# Screening iodine-doped crystals for a target substitution energy

Sought among 10 iodine-doped crystals: a substitution energy of 1.1 eV, within 0.1 eV. Candidates are calculated one at a time with r2SCAN+rVV10 in VASP.

From previous calculations, the candidates have the following distances to the site's neighbours:

```
candidate,crystal structure,defect,mean distance to neighbours (Å)
Mo4Te7Se,P3m1,"I-doped, cell of 36 atoms",2.7857
TaWSe2S2,P3m1,"I-doped, cell of 24 atoms",2.7625
WMoTe4,P-6m2,"I-doped, cell of 24 atoms",2.7882
GeS,Pnma,"I-doped, cell of 32 atoms",2.9461
SnSb2Te4,R-3m,"I-doped, cell of 28 atoms",3.2172
WTe2,P6_3/mmc,"I-doped, cell of 24 atoms",2.7856
Sc4GeTe7,P-3m1,"I-doped, cell of 36 atoms",3.1786
Ge8Se7S,Pm,"I-doped, cell of 32 atoms",2.9976
Ge2Sb4Te7Se,Pm,"I-doped, cell of 28 atoms",3.1788
NbW3Se8,P-6m2,"I-doped, cell of 36 atoms",2.8083
```

In earlier results for iodine-doped crystals, distances to the site's neighbours and substitution energies mostly move in opposite directions: a larger distance to the site's neighbours usually means a lower substitution energy. This guides the choice. First candidate: I-doped NbW3Se8, 1.7 eV. Above the target, so a larger distance to the site's neighbours is tried next. I-doped Ge8Se7S, at 2.9976 Å, gives 1.1 eV. Match found after two runs: this crystal meets 1.1 eV within tolerance.